At which pressure does Li2O (antifluorite) have a density of 2.23 g/cm³? Tolerance 0.01 g/cm³. Runs use PBEsol in VASP. Settings are limited to 0, 2, 4 and 8 GPa. Other values cannot be run.

At 4 GPa the value is 2.15 g/cm³.

Value too low at this point. Pressure raises the density, so we try 8 GPa next. The run gives 2.23 g/cm³. Close enough to 2.23 g/cm³. Search done after two runs.